## Selecting from crystals that contain indium by elastic constant C44

This search looks through 12 crystals that contain indium for an elastic constant C44 of 27.65 GPa, within 3.00 GPa. I ran MACE-MPA-0 calculations in MACE for one candidate after another.

The table below gives the mean nearest-neighbour distance of each candidate, taken from earlier calculations.

| candidate | mean nearest-neighbour distance (Å) |
|---|---|
| Al2GaInS6 (P-3m1) | 2.416 |
| InNi2AgSb (P3m1) | 2.619 |
| MnInCo2 (Heusler) | 2.608 |
| In4AuPt (R-3m) | 2.805 |
| InAs (zinc blende) | 2.683 |
| In4SbAs3 (P-43m) | 2.717 |
| Lu2MgIn (Heusler) | 3.204 |
| Ga3In5Pt4 (P-43m) | 2.720 |
| InAu2Sn2Pb (R3m) | 2.924 |
| In2Au3Pd3 (R-3m) | 2.787 |
| Sc2Al3In3O12 (R3) | 1.971 |
| AlGaIn2N4 (P-42m) | 1.990 |

Earlier results for crystals that contain indium show that those with a larger mean nearest-neighbour distance mostly have a lower elastic constant C44. I use this to guide the choice. Starting candidate: InNi2AgSb, result 40.08 GPa. To bring the value down, I picked In2Au3Pd3, with a larger mean nearest-neighbour distance (2.787 Å), and got 11.21 GPa. By a linear estimate from the last two results, the target corresponds to a mean nearest-neighbour distance near 2.691 Å. The closest candidate left is InAs, at 2.683 Å. It gave 30.26 GPa. With this result inside the tolerance, I have found the crystal, after three runs.